# The biaxial strain in the (100) plane at which SiGe2Sn (Pm) reaches a given strain normal to the plane

The question here is what biaxial strain in the (100) plane brings the strain normal to the plane of SiGe2Sn (Pm) to 0.426 %, within 0.090 %. Runs with PBE in Quantum ESPRESSO 7.5 are used to find it. The data set contains runs for -1.5, -0.75, +0.75 and +1.5 %, and for no other settings.

The first run, at +1.5 %, gives −0.875 %. Because a crystal that is stretched in a plane usually gets thinner across it, a value that is too low tells us which side to search next. The next setting is +0.75 %, with a result of −0.436 %.

Drawing a straight line through the last two results puts the target near −0.72 %. The closest setting that can be used is −0.75 %, and it gives 0.417 %. This meets the target of 0.426 % within the tolerance. The search took three runs in total.